### Screening of crystals that contain bismuth for a target mean nearest-neighbour distance

To identify a crystal with a mean nearest-neighbour distance of 2.49 Å (tolerance 0.03 Å) among 11 crystals that contain bismuth, candidates were calculated sequentially with PBEsol in VASP.

The following table lists the candidates with their mean atomic masses, which are known beforehand.

```
candidate	mean atomic mass (u)
AlBiO3 (P4mm)	57
AlBiAsP (Pmm2)	85
Ga4Bi2SbP (I-42m)	106
Mg2Bi (Amm2)	86
YBiSe2 (P4/mmm)	114
BiSe3 (P4/mmm)	111
SrZrPt2Bi2 (R3m)	164
Li4Mg4BiAs3 (P-43m)	47
LiBiO3 (C2/m)	53
In2Au3Bi (C2/m)	172
Lu2BiP (P4/nmm)	147
```

For crystals that contain bismuth, earlier results indicate that a higher mean atomic mass mostly goes with a larger mean nearest-neighbour distance. The next candidate is chosen on this basis.

1. SrZrPt2Bi2 is calculated first and gives 2.78 Å.
2. Too high. Moving to a lower mean atomic mass, the next run is YBiSe2 (mean atomic mass 114 u), with a result of 2.95 Å.
3. With YBiSe2 the deviation increased, against the expected trend. The mean atomic mass alone does not account for the result, so further runs follow. Since the value is above the target, AlBiO3 is chosen next for its lower mean atomic mass of 57 u. It yields 1.93 Å.
4. The linear estimate is a mean atomic mass of about 88 u. Among the candidates not yet calculated, Mg2Bi is closest with 86 u. It gives 3.13 Å.
5. A linear estimate from the last two results gives a mean atomic mass of roughly 71 u. The closest remaining candidate is AlBiAsP (85 u), with a result of 2.50 Å.

This crystal is the one sought, and the search ends.